## Selecting from crystals that contain aluminium by volume per atom

With PBEsol in GPAW 26.7.0, the volume per atom of 8 crystals that contain aluminium is calculated in turn to find one within 0.10 Å³ of 13.48 Å³. Each candidate comes with a known mean atomic mass, listed below.

```
candidate            mean atomic mass (u)
ScMn4Al8 (I4/mmm)                   36.97
Ti3AlB (Pm-3m)                      36.28
TaAlAs (C2)                         94.28
Ce2AlBiO6 (P4/mmm)                  61.22
TaAl (C2/m)                        103.97
AlCuMo2S8 (P2)                      44.91
TiTaAl10 (P312)                     41.55
Al2GaIn3Sb6 (P-4m2)                 99.89
```

For crystals that contain aluminium, earlier results link a higher mean atomic mass to a larger volume per atom in most cases, which guides the choice of candidate.

1. The first result, for TaAl, is 16.64 Å³.
2. This is more than the target, which points toward a lower mean atomic mass. TaAlAs, with 94.28 u, gives 15.97 Å³.
3. Linear estimate from the last two results: a mean atomic mass of about 58.27 u. Next is Ce2AlBiO6, nearest at 61.22 u, giving 13.52 Å³.

This is the crystal that was looked for, and the search ends.